The task is to find the biaxial strain in the (001) plane at which the in-plane stress of SrSe (rock salt) reaches −4.372 GPa, to within 0.400 GPa. Calculations with PBEsol in VASP are used to answer it. Only the settings -3, -1.5, +1.5 and +3 % are available for calculation.

We began at −1.5 %, which gives −1.954 GPa.

Because more stretching needs more tensile stress, a value that is too high points towards −3 %. That setting is run next and yields −4.327 GPa.

That lies within tolerance, and no further runs are needed.